Sought: the biaxial strain in the (001) plane that gives TaNb3 (Fm-3m) a strain normal to the plane of 1.01 % ± 0.20 %. Method: PBEsol. Program: GPAW 26.7.0. Calculations are available only at -2, -1, +1 and +2 %.

The first run, at -2 %, gives 2.22 %. It is known that a crystal that is stretched in a plane usually gets thinner across it. As the value so far is too high, the search continued with +1 %. The result was -1.08 %. A straight line through the last two runs reaches the target at about -0.9 %. The nearest available setting is -1 %, which gives 1.10 %. This is within the tolerance of the target, and the search ends.